## Searching over the strain along [110] under uniaxial stress for a wanted transverse strain of ZnSe (zinc blende)

We look for the strain along [110] under uniaxial stress at which ZnSe (zinc blende) has a transverse strain of -0.4 %. A result within 0.1 % of this counts as a match. All runs use PBEsol in Quantum ESPRESSO. To answer this, we work with a short list of settings: -2.4, -1.2, +1.2 and +2.4 %. No other settings can be used for the runs.

Our first calculation is at -2.4 %, and the result is 0.7 %. At this point the result is too high. Here a basic fact helps us: a crystal that is stretched in one direction usually shrinks across it. Following it, we choose -1.2 % for the next run and obtain 0.4 %. A straight line through the last two runs reaches the target at about +2.0 %. The nearest setting available is +2.4 %, and it gives -0.7 %. The last two runs define a straight line, and that line reaches the target near +1.4 %. The closest setting on offer is +1.2 %. It gives -0.4 %. We have reached -0.4 % within the tolerance, and the search ends here.